## Control of the minimum direct gap of Al4GaBN6 (Cm) by pressure

At which pressure does the minimum direct gap of Al4GaBN6 (Cm) reach 3.553 eV, within 0.010 eV? We answer this with PBE calculations in VASP 6.6.1. The accessible settings are restricted to 0, 3, 6 and 9 GPa.

A first calculation at 6 GPa yields 3.633 eV.
This is too high, and one run does not show the direction, so a second run follows at 9 GPa. It gives 3.709 eV.
The linear estimate is about 2.8 GPa. Its nearest available setting, 3 GPa, returns 3.549 eV.
This meets the target of 3.553 eV within tolerance, ending the search after three runs.